For AlCuO2 (P6_3/mmc), the biaxial strain in the (11-20) plane is sought at which the mean nearest-neighbour distance equals 1.8537 Å to within 0.0030 Å. The calculations employ WC and were run in SIESTA. Runs are possible at -3.6, -2.4, -1.2 and 0 % and at no other settings.

The initial run was made at 0 % and produced 1.8732 Å.
Because stretching a crystal usually moves its atoms apart, a value that is too high indicates which side of the range to pursue. The run at −1.2 % was chosen on that basis and yields 1.8519 Å.
The result is within the tolerance, so no further runs are required.